### Finding the shear strain between [11-20] and [1-100] at which MoTeSe (P-6m2) has a desired mean nearest-neighbour distance

To establish the shear strain between [11-20] and [1-100] at which the mean nearest-neighbour distance of MoTeSe (P-6m2) equaled 2.6663 Å to within 0.0009 Å, a series of optB88-vdW calculations was run in SIESTA 5.4.2. Only the settings 0, +1.8, +3.6 and +5.4 % were available for the calculations.

The first run, at 0 %, gave 2.6727 Å. With the first result too high at an end of the available range, all remaining candidates lay on a single side. +3.6 % was tried next and gave 2.6602 Å. Drawing a straight line through the last two points gave an estimate of about +1.8 %. The nearest available setting was +1.8 %, which gave 2.6664 Å. The target of 2.6663 Å was thus met within the tolerance, and no further runs were made.